For GeSnO4 (Pmn2_1), I searched for the biaxial strain in the (010) plane that gives a volume per atom of 10.97 Å³ within 0.01 Å³, using PBE in VASP 6.6.1. The setting can only take the values -3, -2, -1 and 0 %.

The initial calculation at -1 % gives 11.07 Å³. The value so far is too high. Since stretching a crystal usually gives it more volume, the next setting to try is -2 %, which gives 10.97 Å³. That is close enough to 10.97 Å³ to be within the tolerance, so no further runs are needed.